The biaxial strain in the (0001) plane at which AlInSbN (R3m) reaches a given density

The target is a density of 5.659 g/cm³ for AlInSbN (R3m), within 0.010 g/cm³. The setting to vary is the biaxial strain in the (0001) plane. Each run uses LDA in VASP. Runs are possible only at -2, -1, 0, +1 and +2 %.

First run: 0 %. Result: 5.523 g/cm³. So far the value is too low. Since stretching a crystal usually lowers its density, we move to -1 %. The result is 5.590 g/cm³.

Draw a straight line through the last two results. It meets the target near -2.0 %. So the next run is at -2 %, which gives 5.655 g/cm³. This meets the target 5.659 g/cm³. No further runs are needed.